**Finding the strain along [0001] under uniaxial stress that gives CrSi2 (P6_422) a chosen density**

At what strain along [0001] under uniaxial stress does the density of CrSi2 (P6_422) come to 5.104 g/cm³, give or take 0.007 g/cm³? This search answers the question with rSCAN calculations run in GPAW. Runs are available at -2.4, -1.2, 0, +1.2 and +2.4 % and at no other settings.

A first calculation at 0 % returns 5.137 g/cm³. The value obtained so far is too high. Since stretching a crystal usually lowers its density, the next run uses +2.4 %, which gives 5.068 g/cm³. The linear estimate from the last two runs is about +1.1 %. The nearest setting we can use is +1.2 %, and it gives 5.103 g/cm³. With this result inside the tolerance, we stop after three runs.